Which of 16 crystals of space group P1 has a band gap of 0.8 eV, within 0.1 eV? We calculate the band gap for one candidate at a time, with PBEsol in GPAW.

Earlier calculations have already provided the volume per atom of every candidate:

```
candidate       volume per atom (Å³)
Cd2Ge2Bi2AsP                  28.195
Na8TiSiO8                     13.465
ZnCd3Si2Ge2O12                 9.580
Si22GeSn                      20.712
LiZnPTeSe3                    25.635
Si2GeSnO8                     15.251
GaAg2BTeSe3                   22.424
GaIn3Te3Se                    26.765
AlGa3Te2Se2S2                 26.690
TeH2O3                        10.980
Zn4Si2GeSnN8                  11.284
Te4Se5                        27.304
Ge2Sn2TeSeS2                  24.218
ZnCu2GeTe2Se2                 23.910
ZnHgSnSe3S                    26.032
ZrTi2Si3O12                   16.241
```

For crystals of space group P1, earlier results link a larger volume per atom mostly to a smaller band gap. The next candidate is chosen accordingly.

Starting with GaIn3Te3Se, we obtain a band gap of 0.0 eV. This is too low, so next is a crystal with a smaller volume per atom: GaAg2BTeSe3, with 22.424 Å³. It gives 0.8 eV. This crystal fits the target within tolerance, so the search stops here.